Target: a density of states near the Fermi level of 0.571 states/eV per atom for MnAlGe (P4/nmm), within 0.010 states/eV per atom. Setting varied: thickness of a film with (100) faces. Method: PBEsol in VASP. The data set covers 3.9, 5.8, 7.7 and 9.6 Å and no other settings.

The first run, at 5.8 Å, gives 0.780 states/eV per atom.

This is above the target, and the direction is not yet known. The next run is at 3.9 Å and gives 0.835 states/eV per atom.

The last step went the wrong way. The next run is at 9.6 Å, on the other side. It gives 0.567 states/eV per atom.

This is close enough to 0.571 states/eV per atom. The search is complete.